Our aim was to find a candidate among 13 crystals of three elements with a density within 0.20 g/cm³ of 5.66 g/cm³. The calculations were done one crystal at a time in GPAW with PBEsol. For every candidate the mean atomic mass is already known, and we list it here.

```
candidate         structure  mean atomic mass (u)
Zr5GaSn3           P6_3/mcm                    98
AuAsTe2                P3m1                   132
CdCS3                  R-3c                    44
In4SbAs3              P-43m                   101
TlAsCl4                Cmmm                    70
Zn3TeSe2              I-4m2                    80
AgAuSn2                Pmma                   136
BaY2Zr                P-6m2                   102
AlInO3     cubic perovskite                    38
SnPb5Se6               C2/m                   136
MoSiGe               P3_212                    66
LaGeB12              P4/mmm                    24
KHS                  Pmc2_1                    24
```

Previous results for crystals of three elements suggest that the mean atomic mass and the density tend to rise together: a higher mean atomic mass mostly means a higher density. We let this guide our choice.

For LaGeB12, our first candidate, we get a density of 4.02 g/cm³.

This is lower than we want, so we went to CdCS3, whose mean atomic mass of 44 u is higher. We get 3.76 g/cm³.

With CdCS3 the value moved the wrong way, even though the rule of thumb said otherwise. The mean atomic mass alone does not settle it, so we went on. Being too low, the last result points to a higher mean atomic mass. Zn3TeSe2, with 80 u, is calculated next and gives 5.53 g/cm³.

This crystal fits the target of 5.66 g/cm³, and the search ends after three runs.